## Searching films that contain indium for a given ionisation energy

Find which of 10 films that contain indium has an ionisation energy within 0.060 eV of 7.045 eV. Each candidate is calculated in turn, using r2SCAN in GPAW.

The candidates and their band gaps, as found in earlier calculations, are given in the table.

| candidate | crystal structure | film | band gap (eV) |
|---|---|---|---|
| ZnIn2Se4(101) | I-42m | 5.1 Å | 1.70 |
| Al2InSb3(11-20) | P3m1 | 6.7 Å | 0.39 |
| InBP2(11-20) | R3m | 3.6 Å | 1.41 |
| GaIn2Sb2As(11-20) | P3m1 | 6.6 Å | 0.47 |
| AlInP2(100) | P-4m2 | 10.0 Å | 1.24 |
| TaInO4(001) | P2/c | 10.3 Å | 3.29 |
| Al2InN3(110) | Cmc2_1 | 9.8 Å | 2.02 |
| InAgSe2(11-20) | R-3m | 3.9 Å | 2.74 |
| InCl(001) | Cmcm | 11.3 Å | 1.98 |
| Al2GaInSb4(010) | Cm | 11.0 Å | 0.85 |

We are guided by earlier results for films that contain indium: where the band gap is larger, the ionisation energy is mostly higher as well.

The first candidate is Al2InN3(110). Its ionisation energy comes out at 5.535 eV.

Too low, so TaInO4(001) is tried next, with its larger band gap of 3.29 eV. Result: 7.027 eV.

That is close enough to the target, so this crystal is the answer.